# Mo2Si5C7 (R3m): setting the lattice parameter c by pressure

Sought here is the pressure that gives Mo2Si5C7 (R3m) a lattice parameter c of 55.4418 Å within 0.0300 Å. The values come from PBEsol in VASP. At settings other than 0, 2, 4 and 8 GPa, no runs can be done.

At 4 GPa, the first run gives 55.3794 Å. So far the result is too low. Because pressure usually shortens the lattice parameters, the search turns to 0 GPa. The run there gives 55.6459 Å. Between 0 GPa and 4 GPa the target is crossed. A run at 2 GPa, in between, gives 55.5100 Å. Between 2 GPa and 4 GPa lies the target, 55.4418 Å, but neither of these neighbouring settings comes within the tolerance. 4 GPa gives the closest result, 55.3794 Å. Interpolating linearly between the two results gives an estimate of about 3.0 GPa.